The Fermi velocity of ZrN (rock salt) depends on the strain along [110] under uniaxial stress. We look for the setting that gives 10.293 ×10⁵ m/s, within 0.010 ×10⁵ m/s. Each run uses PBEsol in the unnamed code. Only a fixed set of settings is available: 0, +0.5, +1 and +1.5 %.

The first run, at 0 %, gives 10.377 ×10⁵ m/s. The first run used a setting at one end of the range and gave a value that is too high. Only settings on one side remain. The next run therefore uses +1 %, which gives 10.262 ×10⁵ m/s.

The last two runs give a linear estimate of about +0.73 %. We choose +0.5 %, the closest setting, and find 10.322 ×10⁵ m/s. The target of 10.293 ×10⁵ m/s sits between the results of +0.5 % and +1 %, two adjacent settings. Neither is close enough. So the search stops here. The nearer one is +0.5 %, which gives 10.322 ×10⁵ m/s. A straight line between them meets the target at about +0.74 %.